# Finding a crystal with a chosen minimum direct gap among crystals of space group P2/m

This entry searches 11 crystals of space group P2/m for a minimum direct gap of 2.873 eV. A deviation of 0.100 eV is accepted. Each candidate is calculated in turn with r2SCAN in the unnamed plane-wave code. The formation energy of every candidate is known from earlier calculations. It is listed below.

| candidate | formation energy (eV/atom) |
|---|---|
| ZrHf3Se8 | -1.42 |
| NaScZn4As4 | -0.61 |
| BaCaCd4Sb4 | -0.63 |
| Zr2HfTiO8 | -3.59 |
| MgSnPb2Te4 | -0.55 |
| NaLaZrTiO6 | -3.35 |
| Sc5InN6 | -1.80 |
| Sc4S3O3 | -2.68 |
| BaSrCd4Sb4 | -0.67 |
| FeRuS4 | -0.60 |
| ZrHf3O8 | -3.74 |

Earlier results for crystals of space group P2/m show a trend. Those with a higher formation energy mostly have a smaller minimum direct gap. This guides the choice of candidate.

Candidate one is FeRuS4. The calculated value is 1.513 eV. The result falls short. Next comes Sc5InN6, with a lower formation energy of -1.80 eV/atom. The calculation gives 0.913 eV. The result for Sc5InN6 moved away from the target. This runs against the rule of thumb. So the formation energy is not all that counts. The search goes on. A result that is too low calls for a lower formation energy. The candidate ZrHf3O8 has -3.74 eV/atom. It yields 4.335 eV. If the last two results are joined by a straight line, the target corresponds to a formation energy of roughly -2.91 eV/atom. Among those not yet calculated, Sc4S3O3 (-2.68 eV/atom) is nearest, and the result is 0.476 eV. The linear estimate from the last two results is a formation energy of roughly -3.34 eV/atom. NaLaZrTiO6, with -3.35 eV/atom, is the closest of those left, and its result is 2.836 eV. This crystal is the one that was looked for.